Selecting from crystals of space group C2/m that contain oxygen by band gap

We search 9 crystals of space group C2/m that contain oxygen for a band gap of 1.691 eV, within 0.100 eV, with one PBE+D3 calculation in GPAW per candidate. The calculations use structures previously relaxed with PBEsol. Known values of mean atomic mass for the candidates are given below.

| candidate | mean atomic mass (u) |
|---|---|
| AlGaO3 | 29 |
| Si3GeO8 | 24 |
| CdSiO3 | 38 |
| Al2O3 | 20 |
| LiInO | 46 |
| GeSn3O8 | 46 |
| Zn2As2O7 | 36 |
| Cd2As2O7 | 44 |
| SiGe2SnO8 | 35 |

Previous results for crystals of space group C2/m that contain oxygen link a higher mean atomic mass mostly to a smaller band gap, and the choice is based on this.

For the first candidate, GeSn3O8, the band gap is 1.019 eV. This is too low, so a crystal with a lower mean atomic mass follows: Cd2As2O7 (44 u), which gives 1.736 eV. This crystal matches the target of 1.691 eV within tolerance and is the one sought, found after two runs.